# Searching among crystals that contain hafnium for a target maximum zone-centre phonon frequency without LO shift

We search among 14 crystals that contain hafnium for a crystal with a maximum zone-centre phonon frequency without LO shift of 168.0 cm⁻¹, within 20.0 cm⁻¹. We calculate the maximum zone-centre phonon frequency without LO shift for one candidate at a time with PBE in CP2K.

For each candidate, the mean nearest-neighbour distance is known from earlier calculations, as the following table shows.

```
candidate              mean nearest-neighbour distance (Å)
Hf2PC (P-3m1)                                       2.4034
ZrHfPb2O6 (P4/mmm)                                  2.2480
HfTiN2 (P4/mmm)                                     2.1995
Hf2GeSn (R3m)                                       2.8004
HfSiGe2 (R3m)                                       2.4886
HfPd2 (I4/mmm)                                      2.8052
HfTiSi (P6_3/mmc)                                   2.6881
HfPtGe (half-Heusler)                               2.6736
HfTiPb2O6 (Pmm2)                                    2.0511
HfSi2 (I4/mmm)                                      2.6759
HfTiS4 (I4_1/amd)                                   2.2903
HfNiGe2 (Pmc2_1)                                    2.5175
HfSiSnC (Pmm2)                                      2.1859
ZrHf (Cmmm)                                         3.1015
```

The choice of candidates follows a trend seen in earlier results for crystals that contain hafnium. In these, a larger mean nearest-neighbour distance usually comes with a lower maximum zone-centre phonon frequency without LO shift.

The first candidate is HfNiGe2, whose maximum zone-centre phonon frequency without LO shift comes out at 239.3 cm⁻¹. The result lies above the target, which points to HfPtGe with its larger mean nearest-neighbour distance of 2.6736 Å. It yields 179.4 cm⁻¹. This crystal is therefore the one we look for, and the search ends.